# Finding the biaxial strain in the (001) plane that gives YScAl2N4 (Pmm2) a wanted minimum direct gap

We want the minimum direct gap of YScAl2N4 (Pmm2) to come to 0.65 eV, within 0.02 eV, by changing the biaxial strain in the (001) plane. Calculations with LDA in GPAW 26.7.0 show when it does. Before these calculations, the structures had been relaxed with a different method, PBE. Only the settings -3, -2, -1 and 0 % are available for runs.

The search begins at 0 %, which gives 0.87 eV. The first result, taken at an end of the range, was too high. That leaves settings on one side only, so we go on with -1 %, which yields 0.76 eV. A linear estimate from the last two runs points to about -2.0 %, so we run at -2 %, the closest setting, and get 0.64 eV. The result is within the tolerance, so no more runs are needed. The search took three runs.

For reference, the table gives every run in the order in which it was done.

\begin{tabular}{lr}
\hline
strain (\%) & minimum direct gap (eV) \\
\hline
0 & 0.87 \\
-1 & 0.76 \\
-2 & 0.64 \\
\hline
\end{tabular}